How I found the pressure for a chosen density in Nb (bcc)

At what pressure does Nb (bcc) reach a density of 8.83 g/cm³, within 0.03 g/cm³? I worked it out with EAM calculations in LAMMPS 22 Jul 2025. Runs are only possible at 0, 3, 6 and 12 GPa, so I'll stick to those.

My first run was at 0 GPa, which gives 8.52 g/cm³. The current value is too low. I went to 6 GPa because pressure raises the density, and that run returned 8.82 g/cm³. This is close enough to 8.83 g/cm³, so no further runs were needed.